## Selecting a candidate by minimum direct gap from crystals that contain carbon

To find which of 14 crystals that contain carbon reaches a minimum direct gap of 1.34 eV (within 0.10 eV), candidates were run one by one with PBEsol in FLEUR MaX-R8.1. The mean atomic mass of every candidate is already known and is listed below.

```
candidate,structure,mean atomic mass (u)
MgAl2C2,P-3m1,20.46
CsLu2AsC,P4mm,113.96
CaScGaC2,P-4m2,35.76
Be2C,antifluorite,10.01
CsY2AsC,P4mm,79.53
Si7SnC8,P3m1,25.71
Si3C5,P-43m,18.04
GeC5,P3m1,22.11
LiBC,P6_3/mmc,9.92
ZrSi3C4,P3m1,27.94
Si3CO8,Cmmm,18.69
SiGe3C4,P-43m,36.75
Al5C3N,P6_3/mmc,20.55
MgScGaC2,P-4m2,32.60
```

Within crystals that contain carbon, the mean atomic mass and the minimum direct gap have tended to move in opposite directions: those with a higher mean atomic mass mostly have a smaller minimum direct gap. This informs the choice. First up is CaScGaC2, at 0.60 eV. Since the result falls short, Si3C5 is chosen for its lower mean atomic mass of 18.04 u. Result: 1.27 eV. That matches the target of 1.34 eV, and the search ends after two runs.